The question now is at which thickness of a hydrogen-capped film with (11-20) faces the electron affinity of SiGe (R-3m) reaches 3.499 eV, to within 0.030 eV. I answer it with PBE calculations in GPAW. Keep in mind that the only settings I am able to compute are 4, 6, 7.9 and 9.9 Å.

I begin at 9.9 Å, which gives 3.611 eV. My first run used a setting at one end of the range, and the value came out too high. That leaves settings on one side only, so I try 7.9 Å next, which gives 3.498 eV. This is near enough to 3.499 eV, and the search is finished.